## A crystal with a chosen maximum zone-centre phonon frequency without LO shift among crystals that contain germanium

Task: among 13 crystals that contain germanium, find one with a maximum zone-centre phonon frequency without LO shift of 163.6 cm⁻¹, within 20.0 cm⁻¹. Method: CHGNet 0.3.0. Program: the chgnet package. One candidate per run. For each candidate, earlier calculations provide the mean nearest-neighbour distance. These values are listed below.

```
candidate	structure	mean nearest-neighbour distance (Å)
Ca2VGeO6	P4/mmm	2.0503
SiGe	P-6m2	2.4140
MgGeO2	P3m1	2.0282
MnNi2Ge	Heusler	2.5076
SiGeO4	Pmn2_1	1.8288
GeTe	R3m	2.9875
TaGe	zinc blende	2.5630
SiGe	zinc blende	2.4314
Si7Ge	R3	2.3014
GeSnTeS	R3m	2.8641
Si3Ge5	P3m1	2.4253
NbGe	zinc blende	2.5477
GePb	zinc blende	2.8090
```

Earlier data on crystals that contain germanium: mean nearest-neighbour distance and maximum zone-centre phonon frequency without LO shift mostly move in opposite directions. So a larger mean nearest-neighbour distance points to a lower maximum zone-centre phonon frequency without LO shift. This guides the selection. First candidate: MgGeO2. Its maximum zone-centre phonon frequency without LO shift comes out at 562.9 cm⁻¹. This is too high. The next choice is TaGe, whose mean nearest-neighbour distance is larger, at 2.5630 Å. It gives 222.5 cm⁻¹. The last result is too high, so the search moves to a larger mean nearest-neighbour distance. GeSnTeS (2.8641 Å) gives 151.2 cm⁻¹. It meets the target of 163.6 cm⁻¹ within the tolerance. The search stops after three runs.